Which of 10 crystals of three elements had a minimum direct gap of 1.2 eV, within 0.2 eV? The minimum direct gap was calculated for one candidate at a time with HSEsol in VASP 6.6.1. The atomic positions and cells came from an earlier relaxation with PBEsol. The mean atomic mass was already known for every candidate, as the table below lists.

```json
[
  {"candidate": "YbMg2Sb2 (P-3m1)", "mean atomic mass (u)": 93},
  {"candidate": "Sc2InN3 (P-3m1)", "mean atomic mass (u)": 41},
  {"candidate": "Be4SeS3 (P-43m)", "mean atomic mass (u)": 26},
  {"candidate": "Mg2HgTe3 (P3m1)", "mean atomic mass (u)": 105},
  {"candidate": "ScCuS2 (P3m1)", "mean atomic mass (u)": 43},
  {"candidate": "InCuSe2 (P-4m2)", "mean atomic mass (u)": 84},
  {"candidate": "HfSi3C4 (P3m1)", "mean atomic mass (u)": 39},
  {"candidate": "KMgH3 (cubic perovskite)", "mean atomic mass (u)": 13},
  {"candidate": "YHF2 (P4/mmm)", "mean atomic mass (u)": 32},
  {"candidate": "NaMgSb (P4/nmm)", "mean atomic mass (u)": 56}
]
```

Among crystals of three elements, a higher mean atomic mass had mostly gone together with a smaller minimum direct gap in earlier results. The search made use of this.

First came KMgH3, and its minimum direct gap turned out to be 5.8 eV. That was too high, so the next candidate had a higher mean atomic mass: YbMg2Sb2, with 93 u. It gave 2.0 eV. The value was too high, pointing to a higher mean atomic mass. The next candidate, Mg2HgTe3 with 105 u, gave 1.2 eV. This was the crystal in question, since its value lay within the tolerance of the target.